**Finding a target density of states at the Fermi level among crystals that contain copper**

We search 8 crystals that contain copper for one whose density of states at the Fermi level equals 1.5 states/eV per atom within 0.1 states/eV per atom. Each candidate requires a calculation with PBE, carried out in SIESTA 5.4.2. Earlier calculations give the mean nearest-neighbour distance for each candidate, as shown below.

```
candidate                  mean nearest-neighbour distance (Å)
MgCuSe2 (P3m1)                                           2.489
Cu2Ru (antifluorite)                                     2.486
AlNiCu (P3m1)                                            2.495
MgZn2CuO4 (P-42m)                                        1.994
CuRh (WC type)                                           2.659
ZnCuH3 (cubic perovskite)                                1.902
Ba2CuTe3 (P-6)                                           2.817
Ta2CuHgO6 (R32)                                          2.082
```

Among crystals that contain copper, a larger mean nearest-neighbour distance has mostly been found together with a higher density of states at the Fermi level in earlier results. The search makes use of this.

1. For MgZn2CuO4, taken first, the result is 0.8 states/eV per atom.
2. This is too low, so a crystal with a larger mean nearest-neighbour distance is chosen next: Cu2Ru, with a mean nearest-neighbour distance of 2.486 Å. It gives 0.6 states/eV per atom.
3. For Cu2Ru, the value moved away from the target, contrary to the rule of thumb. Evidently the mean nearest-neighbour distance does not decide the outcome alone, and the search goes on. Since the value lies below the target, Ba2CuTe3 follows, with its larger mean nearest-neighbour distance of 2.817 Å. It yields 1.5 states/eV per atom.

Since this is within the tolerance, this crystal is the one that was looked for.